The question is which pressure brings the lattice parameter a of AlIn3Cu4O8 (P2/m) to 5.4660 Å, within 0.0050 Å. Calculations with PBEsol in VASP 6.6.1 answer it. Runs are possible only at 0, 2, 4 and 6 GPa.

The first run, at 0 GPa, gives 5.5620 Å. So far the result is too high. Since pressure usually shortens the lattice parameters, the next setting is 4 GPa. It gave 5.4967 Å. The linear estimate from the last two runs is about 5.9 GPa. The closest setting on offer is 6 GPa. The result is 5.4660 Å. This matches the target within the tolerance. The search ends here.